The task is to find the share of Ga replaced by In at which the volume per atom of AlGa3P4 (Pmm2) reaches 22.9 Å³, within 0.2 Å³. This is determined by calculations with PBE in VASP. Settings other than 0, 33.3, 50, 83.3 and 100 % cannot be run.

A first calculation at 100 % yields 24.9 Å³. Starting from an end setting gave a result that is too high. The search therefore proceeds in the one direction left open, to 83.3 %, where the result is 24.2 Å³.

The linear estimate is 52 %. The next run is therefore at 50 %, and it gives 22.8 Å³. This is within the tolerance, and the search ends.